**The Young's modulus as a selection criterion for crystals of space group Amm2 that contain oxygen**

Out of 9 crystals of space group Amm2 that contain oxygen we seek one whose Young's modulus is 70.2 GPa to within 5.0 GPa, computing the Young's modulus for one candidate at a time with MACE-MPA-0+D3(BJ) in MACE. Earlier calculations give the formation energy for every candidate, as the following table shows.

| candidate | formation energy (eV/atom) |
|---|---|
| MgSiAs2O8 | -1.84 |
| HfTiPb2O6 | -2.65 |
| KScHf2O6 | -3.34 |
| RbScHf2O6 | -3.32 |
| AlIn3O4 | -1.73 |
| Zn3CdO4 | -1.41 |
| Ba3Ti2SnO9 | -3.03 |
| CsScHf2O6 | -3.27 |
| Sc4ZrHfO10 | -3.73 |

The choice of candidates is guided by a trend seen in earlier results for crystals of space group Amm2 that contain oxygen: where the formation energy is higher, the Young's modulus is mostly lower. The first run is for CsScHf2O6 and gives 160.0 GPa. Since the value is too high, the next crystal should have a higher formation energy. The choice is AlIn3O4, at -1.73 eV/atom, and it yields 67.4 GPa. This crystal is the one that was looked for, so the search ends here.